CrCuSnS4 (Imma): setting the minimum direct gap by way of the shear strain between [100] and [001]

We want the shear strain between [100] and [001] at which CrCuSnS4 (Imma) has a minimum direct gap of 0.401 eV, give or take 0.006 eV. To find it we run PBEsol calculations with GPAW. What we have to work with is a fixed set of settings, namely 0, +1.5, +3 and +4.5 %.

First we try 0 %. That gives 0.418 eV. The first run lay at the limit of the available settings, and its value is too high. Of the settings left, +1.5 % is taken next. The result is 0.390 eV. Here the search ends without a setting that works. The target of 0.401 eV lies between the results for 0 % and +1.5 %, which are neighbours among the available settings, but neither result is within the tolerance. The closer of the two is +1.5 %, with 0.390 eV, and a straight line between the two results would reach the target at about +0.9 %.